The question here is at which strain along [111] under uniaxial stress the mean nearest-neighbour distance of Si (diamond) reaches 2.3400 Å, within 0.0020 Å. I answered it with PBE calculations in VASP 6.6.1. Keep in mind that we can run it at -2, -1, 0, +1 and +2 %, and at no other setting.

The first setting tried was 0 %, and it gave 2.3678 Å.

The value so far is too high. Since stretching a crystal usually moves its atoms apart, the next setting belongs on the side that corrects this, so I tried -2 %, which gives 2.3406 Å.

That meets the target within the tolerance, so there was no need to go further. In all, the search used two runs.